## Volume per atom across crystals of space group Fmm2 that contain sulfur: search for a target value

Goal: a volume per atom of 20.80 Å³ (tolerance 0.50 Å³) among 9 crystals of space group Fmm2 that contain sulfur. Method: SevenNet-0 in SevenNet, one candidate per run. Below, each candidate is shown with its mean atomic mass, known in advance.

```
candidate     mean atomic mass (u)
MgAg2GeSe2S2                 66.84
MgCu2SiSe2S2                 50.19
Ba6Sr6Pb4SO3                112.93
CdAg2GeSe2S2                 77.86
Ba6Sr6Pb4S3O                114.53
CoCu2SnS4                    54.12
ZnAg2GeSe2S2                 71.98
Ag2HgGeSe2S2                 88.88
FeAg2SnS4                    64.82
```

I guide the choice by a trend seen in earlier results for crystals of space group Fmm2 that contain sulfur: those with a higher mean atomic mass mostly have a larger volume per atom.

I began with Ba6Sr6Pb4S3O, whose volume per atom I calculated as 36.37 Å³.

The result is above the target. Next came MgCu2SiSe2S2, with a lower mean atomic mass of 50.19 u, which gave 20.64 Å³.

This crystal is the one I was looking for.